Tuning the band gap of AlB3N4 (Imm2) by pressure

At which pressure does AlB3N4 (Imm2) have a band gap of 2.10 eV, to within 0.02 eV? We address this with rev-vdW-DF2 calculations in VASP. Only the settings 0, 1.5, 3 and 4.5 GPa were available for the runs.

We begin at 4.5 GPa. The result is 1.81 eV.

Since the first setting lies at one end of the range, a result that is too low leaves only one side open. The search moves to 3 GPa. This run gives 1.94 eV.

A linear estimate from the last two points puts the target near 1.2 GPa. We run at 1.5 GPa, the closest setting available. The result is 2.09 eV.

The tolerance is met, and the search stops after three runs.